**Setting the density of Si3GeO8 (C2) by biaxial strain in the (100) plane**

For Si3GeO8 (C2), the biaxial strain in the (100) plane is sought that brings the density to 2.846 g/cm³, within 0.010 g/cm³, using rigid-ion Morse calculations in LAMMPS. The accessible settings are limited to -2, -1, 0, +1 and +2 %.

The search starts at 0 %, which gives 2.721 g/cm³. So far the result is too low. Because stretching a crystal usually lowers its density, the search moves to -2 %. The result there is 2.840 g/cm³. The value falls within the tolerance, and no further runs are needed.